## Finding the biaxial strain in the (001) plane that gives ZrHfPb2O6 (Pmm2) the wanted volume per atom

To find the biaxial strain in the (001) plane that gives ZrHfPb2O6 (Pmm2) a volume per atom of 14.201 Å³ (within 0.030 Å³), I ran VASP with PBEsol at several settings. Keep in mind that the settings are limited to -2, -1, 0, +1 and +2 %.

I began with a run at -2 %. It came out at 13.987 Å³. The value is too low. From physics, stretching a crystal usually gives it more volume. So the next run uses -1 %. The result is 14.079 Å³.

Drawing a straight line through the last two points gives about +0.3 %. The closest I could run was 0 %, which gave 14.213 Å³. This lies within the tolerance of the target. The search took three runs.